# Which strain along [11-20] under uniaxial stress gives SnSeS (P3m1) the volume per atom we want

At what strain along [11-20] under uniaxial stress does the volume per atom of SnSeS (P3m1) come to 24.34 Å³ (within 0.01 Å³)? To find out, we ran PBE+D3(BJ) calculations in the unnamed plane-wave code. The available settings are 0, +1.2, +2.4 and +3.6 %, and no others can be run.

The first result, at 0 %, is 24.04 Å³.

Running +1.2 % next gives 24.16 Å³. The choice of side comes from the fact that stretching a crystal usually gives it more volume, and the value before it was too low.

We are closer but not yet there, so the next run goes further, to +3.6 %. It gives 24.33 Å³.

This falls inside the tolerance, so the search is finished.

For reference, this is the full list of runs, oldest first:

```
strain (%)  volume per atom (Å³)
0                          24.04
1.2                        24.16
3.6                        24.33
```